This search looks for a density of 16.08 g/cm³, within 0.40 g/cm³, among 13 crystals of three elements. Each candidate is calculated in turn with PBEsol in VASP 6.6.1.

For guidance, the known mean atomic mass of each candidate appears below.

| candidate | structure | mean atomic mass (u) |
|---|---|---|
| V6FePd | Pm-3 | 58.5 |
| GeSn3O8 | P3 | 46.4 |
| NaCaP | P-62m | 31.3 |
| ScCoO3 | P4mm | 30.4 |
| TaVW2 | P4/mmm | 149.9 |
| Cd4As2Se | P-6m2 | 96.9 |
| Cu2AgPt | Pmm2 | 107.5 |
| InAgSe2 | Amm2 | 95.2 |
| LaLuS2 | P4/mmm | 94.5 |
| Sc2SnSe4 | I-4m2 | 74.9 |
| CoNi4Si10 | Immm | 38.3 |
| Gd2SO2 | P-3m1 | 75.7 |
| Sc5AlN6 | P-3m1 | 28.0 |

The choice of candidates follows a trend in earlier results for crystals of three elements. There, a higher mean atomic mass mostly comes with a higher density.

The search begins with InAgSe2. Its density is 5.74 g/cm³.

The result is too low. We therefore pick a crystal with a higher mean atomic mass: TaVW2, at 149.9 u. It gives 16.12 g/cm³.

This crystal is therefore the one sought, and the search ends.